### Matching a required density within a set of crystals that contain oxygen

Among 15 crystals that contain oxygen, a crystal with a density of 7.83 g/cm³ (tolerance 0.20 g/cm³) was sought. Each candidate was calculated in turn with MACE-MPA-0 in MACE. For all candidates, the mean atomic mass was available beforehand, as listed below.

```
candidate             mean atomic mass (u)
NaLaTi2O6 (Imm2)                     35.36
Lu3Y3Ta2O14 (C2)                     62.61
Ba2Cu2O3 (C2/m)                      64.25
La2MgO4 (I4/mmm)                     52.30
NbBiH2O6 (R-3)                       39.99
MgCd2CuO4 (P3m1)                     47.08
Ba4SrSn5O15 (P4/mmm)                 58.82
NaLaZr2O6 (I-42m)                    44.03
ZrSiGeSnO8 (P1)                      36.55
Li8PbO6 (R-3)                        23.91
Au6SbAsO8 (P23)                      94.16
BaPbSO (R3m)                         98.15
ZnCr2O4 (spinel)                     33.34
BaRu2PbO6 (P4/mmm)                   64.27
Ba3ZrTi2O9 (P-3m1)                   49.53
```

Earlier results for crystals that contain oxygen showed that those with a higher mean atomic mass mostly had a higher density. This trend was used to choose the next candidate.

1. The search started with MgCd2CuO4, which gave 5.44 g/cm³.
2. Too low. The next candidate, BaRu2PbO6, had a higher mean atomic mass (64.27 u) and gave 8.12 g/cm³.
3. Drawing a straight line through the last two points gave a mean atomic mass of about 62.41 u. Lu3Y3Ta2O14, with 62.61 u, was nearest among those left and yielded 7.83 g/cm³.

This crystal matched the requirement, and the search ended after three runs.